Sought: a crystal among 12 crystals that contain boron whose band gap is 2.045 eV, within 0.200 eV. The band gap is obtained with HSE06 in VASP, for one candidate at a time. The crystal structures had been relaxed with rev-vdW-DF2 before these calculations. Known values of the mean atomic mass for the candidates are given in the following table.

| candidate | structure | mean atomic mass (u) |
|---|---|---|
| Al3B5As8 | Pm | 45.9 |
| AlBN2 | C2/m | 16.5 |
| BSbN2 | P-6m2 | 40.1 |
| ScBN2 | P-6m2 | 20.9 |
| AlInBN3 | P3m1 | 32.4 |
| AlBN2 | P-62m | 16.5 |
| InB2N3 | P6_3/mcm | 29.7 |
| ScB2N3 | P6_3/mcm | 18.1 |
| InBSb2 | Pmma | 92.3 |
| AlBN2 | Pmma | 16.5 |
| Ga3B3Sb2N4 | P-6m2 | 45.1 |
| Al3B5N8 | Pmm2 | 15.4 |

A trend known from earlier results for crystals that contain boron was used: a higher mean atomic mass mostly goes with a smaller band gap.

First, InBSb2 is calculated, giving a band gap of 0.000 eV.

With the result too low, Al3B5As8 is taken next, as its mean atomic mass of 45.9 u is lower. It gives 0.000 eV.

The last value lies below the target. Moving to a lower mean atomic mass, ScBN2 (20.9 u) is calculated, and 0.000 eV is obtained.

Since the value is too low, a candidate with a lower mean atomic mass is chosen. Al3B5N8 (15.4 u) gives 4.868 eV.

The straight line through the two latest results indicates a mean atomic mass of about 18.6 u. Among those left, ScB2N3, at 18.1 u, is nearest. It yields 2.069 eV.

The target 2.045 eV is thereby met, so this crystal was taken as the one looked for.